# Finding the biaxial strain in the (11-20) plane that gives MgCO3 (R-3c) the right effective electron mass

The question is which biaxial strain in the (11-20) plane gives MgCO3 (R-3c) an effective electron mass of 1.057 mₑ, within a tolerance of 0.006 mₑ. Each step is a calculation with PBE, carried out in CP2K. Runs are available at -1.5, 0, +1.5 and +3 % and at no other settings.

Starting at 0 %, the calculation returns 1.138 mₑ.

Since the value is too high and the direction is not yet known, a second run is made at +3 %. It yields 1.054 mₑ. This result is close enough to the target of 1.057 mₑ, and the search stops.